Among 11 crystals of space group R-3m, one is sought with a volume per atom of 11.4 Å³, within 0.8 Å³. Since each volume per atom must be calculated with r2SCAN in VASP, the candidates are taken one by one.

The table below lists the candidates together with their mean atomic mass, which is already known.

```
candidate  mean atomic mass (u)
Sc5Al3N8                  26.11
KPt2S3                    87.57
HfTiC2                    62.59
K4VBiCl12                 46.76
Ca2NCl                    32.40
Ga4Br7                    76.20
NaYbTe2                  112.81
LiBiTe2                  117.78
Sr4La                     97.88
CaCu4As2                  63.44
Ba2BrN                    92.14
```

Among crystals of space group R-3m, a higher mean atomic mass has mostly been found together with a larger volume per atom in earlier results. The search makes use of this.

1. The first candidate is KPt2S3, and its volume per atom comes out as 23.2 Å³.
2. The value is above the target, which points to a lower mean atomic mass. Accordingly, HfTiC2 (mean atomic mass 62.59 u) is calculated and gives 11.3 Å³.

Since this is within the tolerance, this crystal is the one that was looked for.